Which of 12 crystals that contain iridium has a mean nearest-neighbour distance of 2.398 Å, within 0.010 Å? Runs with PBEsol in the unnamed code test one candidate at a time.

Each candidate's mean atomic mass is already available:

| candidate | mean atomic mass (u) |
|---|---|
| Ti5Ir6Mo (Pm) | 124 |
| Al2CoIr (P4/mmm) | 76 |
| PtIrSi2 (P2_1/m) | 111 |
| Nb2CuIr (Pmm2) | 110 |
| TaAlCoIr (P4mm) | 115 |
| Ta2Pd5Ir5 (P2/c) | 155 |
| Nb6AlIr (Pm-3) | 97 |
| AlCuIr2 (P3m1) | 119 |
| NbRhIr2 (P4/mmm) | 145 |
| AuIr (WC type) | 195 |
| Ni2Pd2Ir4Si5Ge3 (Pm) | 91 |
| Ti2Co3PtIr2 (C2/m) | 107 |

Earlier results for crystals that contain iridium show a trend. Those with a higher mean atomic mass mostly have a larger mean nearest-neighbour distance. This guides the choice of candidates.

First candidate: AuIr. Its mean nearest-neighbour distance comes out at 2.760 Å.

This is too high. The next choice is Ti2Co3PtIr2, whose mean atomic mass is lower, at 107 u. It gives 2.607 Å.

The last result is too high, so the search moves to a lower mean atomic mass. Ni2Pd2Ir4Si5Ge3 (91 u) gives 2.398 Å.

It matches 2.398 Å within the tolerance. The search ends with this crystal.